We look for the strain along [100] under uniaxial stress that brings the volume per atom of Nb6W (Fmmm) to 17.288 Å³, to within 0.010 Å³, with PBEsol calculations run in VASP. No setting other than -2.4, -1.2, 0, +1.2 and +2.4 % can be run.

The run at 0 % comes first and returns 17.131 Å³.

So far the result is too low, and stretching a crystal usually gives it more volume. The search therefore moves to +2.4 % and obtains 17.285 Å³. The result is close enough to 17.288 Å³, and the search ends here.